## Search for a prescribed Young's modulus among crystals of space group Cmcm

PBEsol calculations in the unnamed code, one candidate at a time, are used to find which of 8 crystals of space group Cmcm reaches a Young's modulus of 136 GPa within 4 GPa.

The volume per atom of each candidate is known from earlier calculations, as listed below.

| candidate | volume per atom (Å³) |
|---|---|
| RbAg2I3 | 37.12 |
| CsY2CuS4 | 23.32 |
| SrBiClO2 | 19.54 |
| MoO3 | 14.10 |
| Ni2W | 11.99 |
| ScZnNi | 14.95 |
| Ca2AuN | 19.12 |
| BaZnO2 | 15.14 |

Earlier results for crystals of space group Cmcm show that a larger volume per atom mostly goes with a lower Young's modulus, which guides the choice.

The calculation begins with CsY2CuS4 and yields 85 GPa. To raise the result, the next candidate has a smaller volume per atom: Ca2AuN at 19.12 Å³, yielding 90 GPa. Too low. A smaller volume per atom is needed, so MoO3 (volume per atom 14.10 Å³) is calculated, giving 135 GPa. With this result, the crystal matching 136 GPa is found.